Search among crystals that contain hafnium for a target effective hole mass

Task: find which of 13 crystals that contain hafnium had an effective hole mass of 0.59 mₑ, within 0.10 mₑ. The effective hole mass was calculated with AM05 in VASP 6.6.1, one candidate at a time. Known from previous calculations, the minimum direct gap of the candidates was as follows.

| candidate | minimum direct gap (eV) |
|---|---|
| HfTiO4 (Pmc2_1) | 2.96 |
| HfSiGe2O8 (Cmmm) | 2.20 |
| HfPbSO2 (P4/mmm) | 1.43 |
| HfTiPb2O6 (Amm2) | 2.20 |
| ZrHfSn2O6 (R3m) | 2.74 |
| HfSnC2 (P-4m2) | 0.89 |
| Hf4PdPt3Ge4 (P-43m) | 0.93 |
| ZrHfTi2O8 (Cmm2) | 2.43 |
| ZrHfGe2O6 (R3m) | 3.65 |
| HfSiC2 (P3m1) | 1.35 |
| HfNiSi (half-Heusler) | 1.08 |
| HfGeO4 (I-4m2) | 3.32 |
| HfSnSO2 (P4/mmm) | 0.66 |

Earlier results for crystals that contain hafnium showed that those with a larger minimum direct gap mostly had a larger effective hole mass. This guided the choice of candidates.

First candidate: HfTiO4. Its effective hole mass came out as 2.94 mₑ.

Too high, so a crystal with a smaller minimum direct gap was taken next: HfSnC2 (minimum direct gap 0.89 eV). It gave 0.56 mₑ.

Its result lay within the tolerance, so this was the crystal looked for. The search ended after two runs.